Which of 11 crystals that contain iridium has a Fermi velocity of 3.58 ×10⁵ m/s, within 0.10 ×10⁵ m/s? To find out, I calculated the Fermi velocity for one candidate at a time. I used revPBE in FLEUR. The structures used here come from an earlier relaxation with PBE.

The mean atomic mass is already known for every candidate. It is listed in the table below.

| candidate | mean atomic mass (u) |
|---|---|
| FeIr3 (Cu3Au type) | 158.1 |
| FeNiIr2 (P4/mmm) | 124.7 |
| Co2NiIr (Pmmm) | 92.2 |
| IrRu (R-3m) | 146.6 |
| TaCoIrRu (Pmmm) | 133.3 |
| Mn2PdIr (P4/mmm) | 102.1 |
| Cu2Ir (I4/mmm) | 106.4 |
| CrIr3 (Cu3Au type) | 157.2 |
| TaIr3 (Cu3Au type) | 189.4 |
| TaCoRhIr (Pmmm) | 133.8 |
| ZrIr3 (Cu3Au type) | 167.0 |

We use a trend to guide the search. For crystals that contain iridium, earlier results link a higher mean atomic mass to a higher Fermi velocity in most cases.

For the first run, I chose CrIr3. Its calculated Fermi velocity is 5.48 ×10⁵ m/s. The value lies above the target. A crystal with a lower mean atomic mass is therefore next. This is FeNiIr2, at 124.7 u. The result is 3.16 ×10⁵ m/s. A linear estimate from the last two results gives a mean atomic mass of about 130.6 u. The closest remaining candidate is TaCoIrRu, at 133.3 u. Its result is 3.85 ×10⁵ m/s. After three runs, no matching crystal was found. The search rule and the earlier results set the expected mean atomic mass between 124.7 u and 133.3 u. However, no untried candidate has a mean atomic mass in this interval. The nearest result belongs to TaCoIrRu, with a value of 3.85 ×10⁵ m/s.